At which biaxial strain in the (001) plane does the density of Mg5ZnO6 (C2/m) reach 4.250 g/cm³, within 0.010 g/cm³? Calculations with PBEsol+D3 in SIESTA answer this. The choice of setting is restricted to -3, -2, -1 and 0 %.

At -3 %, the first result is 4.385 g/cm³. The current value is too high. It is known that stretching a crystal usually lowers its density, so the search moves to -2 % and obtains 4.320 g/cm³. The last two runs, joined by a straight line, reach the target at about -0.9 %. The run at -1 %, the nearest setting, yields 4.254 g/cm³. The target 4.250 g/cm³ is met within the tolerance, which ends the search after three runs.